A target formation energy among crystals of space group Pmn2_1

The task is to find which of 9 crystals of space group Pmn2_1 has a formation energy of -0.125 eV/atom, within 0.030 eV/atom. The formation energy is calculated for one candidate at a time with PBEsol in SIESTA. For each candidate, the mean nearest-neighbour distance is already known from earlier calculations:

| candidate | mean nearest-neighbour distance (Å) |
|---|---|
| Ti2Ni2SiGe | 2.40 |
| BeCdO2 | 1.79 |
| InCu2Sb | 2.60 |
| PdPtGe2 | 2.50 |
| AlInSe2 | 2.53 |
| VCo2NiSi2 | 2.30 |
| NiPdGe2 | 2.42 |
| Ga4CuAu | 2.58 |
| ZnGa4Au | 2.64 |

Among crystals of space group Pmn2_1, a larger mean nearest-neighbour distance mostly goes with a higher formation energy, according to earlier results. This guides the choice of candidates. The first run, for ZnGa4Au, yields a formation energy of -0.091 eV/atom. Too high. The next candidate, InCu2Sb, has a smaller mean nearest-neighbour distance of 2.60 Å and gives 0.093 eV/atom. For InCu2Sb, the result moved the wrong way. The mean nearest-neighbour distance is therefore not the only factor, and the search continues. Since the value is above the target, a crystal with a smaller mean nearest-neighbour distance is chosen next. This is PdPtGe2, at 2.50 Å, and it gives -0.473 eV/atom. A straight line through the last two results puts the target at a mean nearest-neighbour distance of about 2.56 Å. Of the remaining candidates, Ga4CuAu comes nearest, at 2.58 Å, and gives -0.108 eV/atom. This crystal is the one that was looked for, and the search ends after four runs.